Worked exercise: screening crystals of space group P-4m2 that contain arsenic for a given effective hole mass

We searched among 10 crystals of space group P-4m2 that contain arsenic for one with an effective hole mass of 0.08 mₑ, within 0.01 mₑ, calculating the effective hole mass of one candidate at a time with r2SCAN in GPAW 26.7.0.

The band gap of each candidate was already known from earlier calculations and is listed below.

| candidate | band gap (eV) |
|---|---|
| AlGaIn2Sb2As2 | 0.37 |
| Al2SbAs | 1.08 |
| LiIn3As2Se2 | 0.78 |
| Al2AsP | 1.60 |
| AlInAs2 | 1.20 |
| AlBAs2 | 0.96 |
| Sc3AgAs2Te2 | 1.12 |
| GaBAs2 | 0.76 |
| Al2BiAs | 0.58 |
| LiGa3As2Se2 | 1.22 |

Among crystals of space group P-4m2 that contain arsenic, earlier results showed that the effective hole mass was mostly larger where the band gap was larger. The search followed this trend.

Starting with Sc3AgAs2Te2, we found an effective hole mass of 1.35 mₑ. The last value exceeded the target, so Al2BiAs, with its smaller band gap of 0.58 eV, was calculated next, giving 0.13 mₑ. Being too high, the result led to the choice of AlGaIn2Sb2As2, a crystal with a smaller band gap of 0.37 eV, which yielded 0.08 mₑ. With 0.08 mₑ, AlGaIn2Sb2As2 met the target of 0.08 mₑ, after three runs.